Using PBEsol in GPAW, we searched for the strain along [110] under uniaxial stress giving a maximum zone-centre phonon frequency without LO shift of 262 cm⁻¹ for NaF (rock salt), to within 1 cm⁻¹. The available runs covered -3, -2, -1 and 0 % and no other settings.

A first run at 0 % gave 248 cm⁻¹. With the first run at one end of the range and its value too low, the remaining settings all lay on one side. We ran −1 % next and obtained 255 cm⁻¹. A straight line through the last two runs reached the target at about −2.0 %. The nearest available setting was −2 %, which gave 262 cm⁻¹. This was within the tolerance, and the search ended after three runs.